This section looks for a density of 8.95 g/cm³ among 8 crystals that contain selenium, with a tolerance of 0.10 g/cm³. Calculations use revPBE+D4 in GPAW 26.7.0 and are done one by one.

The candidates and their known mean atomic mass are listed here.

\begin{tabular}{lrr}
\hline
candidate & structure & mean atomic mass (u) \\
\hline
ZnSe & zinc blende & 72.18 \\
TaSe2 & CdI2 type & 112.96 \\
HgSe & zinc blende & 139.78 \\
ZrSe2 & CdI2 type & 83.06 \\
TiSe2 & CdI2 type & 68.60 \\
PtSe2 & CdI2 type & 117.67 \\
BeSe & zinc blende & 43.99 \\
CdSe & wurtzite & 95.69 \\
\hline
\end{tabular}

The choice is guided by earlier results for crystals that contain selenium. In these, the density is mostly higher where the mean atomic mass is higher.

ZnSe is calculated first. The density is 5.33 g/cm³.

The value is below the target, so we pick a higher mean atomic mass. PtSe2 has 117.67 u and gives 10.08 g/cm³.

From a straight line through the last two points, the target lies near a mean atomic mass of 106.85 u. We take TaSe2, at 112.96 u, and get 8.90 g/cm³.

This crystal is the one that was looked for.